# Target density for CaLaSn6 (P4/mmm): search over biaxial strain in the (110) plane

For CaLaSn6 (P4/mmm), the biaxial strain in the (110) plane giving a density of 7.216 g/cm³ within 0.020 g/cm³ is located by calculations with PET-OMAD-S in UPET. Runs can be performed at -2, -1, 0, +1 and +2 %, and at no other setting.

At +1 %, the first run yields 6.992 g/cm³. It is known that stretching a crystal usually lowers its density. As the value was too low, the search moved to 0 %, and the result was 7.072 g/cm³.

The linear estimate from the last two runs is about -1.8 %. The run is made at -2 %, the nearest available setting, and gives 7.221 g/cm³. This lies within the tolerance of the target value, and the search ends here.